This section describes a search: at which biaxial strain in the (001) plane does the density of SiSn3C4 (P-43m) come to 6.08 g/cm³, within 0.01 g/cm³? The calculations were done with PBE+D3, using CP2K. The choice is limited to -1.6, -0.8, 0, +0.8 and +1.6 %. Runs at other settings are not possible.

Our starting point is +0.8 %, which gives 6.03 g/cm³.

The result so far is too low, and stretching a crystal usually lowers its density. On that basis the search continues with -0.8 %, which returns 6.15 g/cm³.

A straight line through the last two runs reaches the target at about +0.13 %. The nearest available setting is 0 %, which gives 6.09 g/cm³.

The result lies within the tolerance, which completes the search after three runs.